Task: find the thickness of a film with (11-20) faces at which the minimum direct gap of ZnHg2SeS2 (P3m1) reaches 1.75 eV, within 0.04 eV. Calculations with HSE06+D4 in the unnamed code answer this. The crystal structures were relaxed beforehand with PBE. At 4.2, 6.2, 8.3 and 10.4 Å a run is possible, and at no other setting.

At 10.4 Å, the first result is 1.53 eV.

Already at an end of the range, the first run gave a value that is too low. That leaves settings on one side only. Next is 8.3 Å, which gives 1.78 eV.

Here the search ends, since the result is within the tolerance.